Task: find the biaxial strain in the (0001) plane that gave Hf2TiNbN4 (R3m) a volume per atom of 10.855 Å³, to within 0.020 Å³. The calculations were done with PBEsol in VASP 6.6.1. Calculations were limited to the settings -2, -1, 0, +1 and +2 %.

The first run, at 0 %, gave 10.627 Å³.

At this stage the value was too low. It is known that stretching a crystal usually gives it more volume. The search therefore continued with +2 %, and the result was 10.842 Å³. This was within the tolerance of the target, and the search ended after two runs.